# Search among crystals that contain zirconium for a target volume per atom

The search covers 12 crystals that contain zirconium, with a target volume per atom of 30.19 Å³ and a tolerance of 0.40 Å³. Calculations are made with rev-vdW-DF2 in VASP, one candidate at a time.

The candidates are listed with their known mean atomic mass.

\begin{tabular}{lrr}
\hline
candidate & structure & mean atomic mass (u) \\
\hline
ZrTiPtSe6 & R3 & 89.8 \\
Zr2TiSe6 & C2/m & 78.2 \\
ZrSnSe2S2 & Cm & 72.0 \\
Zr3Te2Se2S2 & C2/m & 83.4 \\
ZrHfTeSeS2 & Cm & 90.1 \\
ZrO2 & R-3m & 41.1 \\
ZrTeSe & P3m1 & 99.3 \\
ZrTe2 & R-3m & 115.5 \\
Zr2TeSeS2 & Cm & 75.5 \\
ZrZn2 & cubic Laves & 74.0 \\
Zr3Se4S2 & P-3m1 & 72.6 \\
ZrNbSn2Se4S4 & P3m1 & 72.1 \\
\hline
\end{tabular}

Among crystals that contain zirconium, a higher mean atomic mass has mostly been found together with a larger volume per atom in earlier calculations, and the search is guided accordingly.

1. For ZrHfTeSeS2, the first candidate, the volume per atom comes out as 25.04 Å³.
2. This is too low, so a crystal with a higher mean atomic mass is taken next: ZrTe2, with 115.5 u. It gives 30.38 Å³.

This matches 30.19 Å³ within the tolerance, so the search is concluded with this crystal.